For Cs2AgBiBr6 (Fm-3m), the pressure giving a band gap of 1.515 eV, with a tolerance of 0.010 eV, was searched for. The calculations were carried out at the r2SCAN+D3(BJ) level using VASP 6.6.1. The accessible settings are restricted to 0, 1.5, 3 and 4.5 GPa, and no runs are possible at any other value.

The search was started at 0 GPa. The result was 1.614 eV. A value above the target was obtained in the first run, which used a setting at one end of the range. The search is therefore continued on the one remaining side, with 3 GPa. The result is 1.443 eV. Drawing a straight line through the last two points yields about 1.7 GPa for the target. The next run was therefore performed at 1.5 GPa, giving 1.520 eV. The tolerance is met, and the search is concluded with three runs in total.